## Choosing from crystals of space group Pmn2_1 that contain sulfur on the basis of maximum zone-centre phonon frequency without LO shift

Among 12 crystals of space group Pmn2_1 that contain sulfur, one is sought whose maximum zone-centre phonon frequency without LO shift lies within 9 cm⁻¹ of 523 cm⁻¹. The maximum zone-centre phonon frequency without LO shift is obtained candidate by candidate from PBEsol calculations in the unnamed code. The following table gives, for each candidate, the mean nearest-neighbour distance as found in earlier calculations.

| candidate | mean nearest-neighbour distance (Å) |
|---|---|
| PbSO4 | 1.65 |
| Zn2SeS | 2.35 |
| TiZnCu2S4 | 2.27 |
| CdZnS2 | 2.37 |
| Cd2SeS | 2.55 |
| ZnCu2SiS4 | 2.19 |
| Li2ZnSiS4 | 2.21 |
| CdCu2SiS4 | 2.22 |
| Cu3PS4 | 2.15 |
| Li2CdSnS4 | 2.41 |
| ZnAg2SnS4 | 2.37 |
| GaInS2 | 2.38 |

For crystals of space group Pmn2_1 that contain sulfur, earlier calculations indicate that the maximum zone-centre phonon frequency without LO shift is mostly lower where the mean nearest-neighbour distance is larger. The selection of candidates follows this trend.

The first candidate is Zn2SeS, with a maximum zone-centre phonon frequency without LO shift of 320 cm⁻¹. With the result below the target, Cu3PS4 follows, having a mean nearest-neighbour distance of 2.15 Å, which is smaller. Its result is 491 cm⁻¹. The value lies below the target, so PbSO4, whose mean nearest-neighbour distance of 1.65 Å is smaller, is calculated next, giving 1095 cm⁻¹. The mean nearest-neighbour distance of the wanted crystal should lie between 1.65 Å and 2.15 Å, on the evidence of the results so far and the rule behind the search. No untried candidate is to be found there, so the search stopped after three runs. The nearest result was 491 cm⁻¹, for Cu3PS4.